We sought the share of Te replaced by S at which the maximum zone-centre vibration frequency of CdTe (zinc blende) reaches 137 cm⁻¹, within 7 cm⁻¹, using PBE calculations in VASP 6.6.1. Within this study, runs can be made at 0, 25, 50, 75 and 100 % and at no other setting.

Starting from 75 %, we obtain 248 cm⁻¹.
A second run at 50 %, made because the first value was too high and the direction not yet known, yields 235 cm⁻¹.
The last step went in the right direction but not far enough, so we continued to 25 %, which gives 221 cm⁻¹.
That step was correct in direction but too short. At 0 %, further on, the result is 136 cm⁻¹.
This lies within the tolerance, and the search for 137 cm⁻¹ ended after four runs.

For completeness, the table below gives every run described above in chronological order.

| share replaced (%) | max. vibration at Γ (cm⁻¹) |
|---|---|
| 75 | 248 |
| 50 | 235 |
| 25 | 221 |
| 0 | 136 |